Which of the crystals of space group P-3m1 has the wanted elastic constant C11

The target is an elastic constant C11 of 362 GPa, within 20 GPa. The candidates are 12 crystals of space group P-3m1. They are calculated one after the other with SevenNet-l3i5 in SevenNet 0.13.0. We start from earlier calculations of the volume per atom. The table gives it for every candidate.

```
candidate  volume per atom (Å³)
Al3CuRh                    15.5
RbAgBr2                    32.8
RbAgI2                     40.0
CoIr2Si6                   14.6
Hf2TiC3                    11.8
HfMo2N3                    10.9
Hf2TiC2N                   11.6
TiAl4C4                    11.3
NiRu5                      13.7
CrMoN2                      9.5
AlGaAg2O4                  12.0
RbAgCl2                    28.9
```

Among crystals of space group P-3m1, those with a larger volume per atom mostly have a lower elastic constant C11. We use this trend to choose the next candidate.

First comes CoIr2Si6. The calculated elastic constant C11 is 158 GPa. The result is below the target, so we pick a crystal with a smaller volume per atom. This is CrMoN2, with 9.5 Å³. It yields 385 GPa. A linear estimate from the last two results points to a volume per atom of about 10.0 Å³. The closest candidate left is HfMo2N3, with 10.9 Å³. Its result is 420 GPa. Contrary to the rule of thumb, HfMo2N3 moved the result away from the target. The volume per atom does not account for everything. More candidates follow. Since the result is too high, the next choice is NiRu5, with a larger volume per atom of 13.7 Å³. The calculation gives 372 GPa. The result matches the target within the tolerance. The search ends with this crystal after four runs.